Calculations with LDA in VASP 6.6.1 determine which biaxial strain in the (0001) plane brings the minimum direct gap of GaIn3Se3S (P3m1) to 0.23 eV, within 0.03 eV. The structures used here come from a prior relaxation with r2SCAN+D3(BJ). Runs are possible only at the following settings: -2, -1, 0 and +1 %.

The first run, at 0 %, gives 0.35 eV. The result exceeds the target, and one run gives no direction. The second run, at +1 %, yields 0.21 eV. This is within the tolerance of the target, and the search stops after two runs.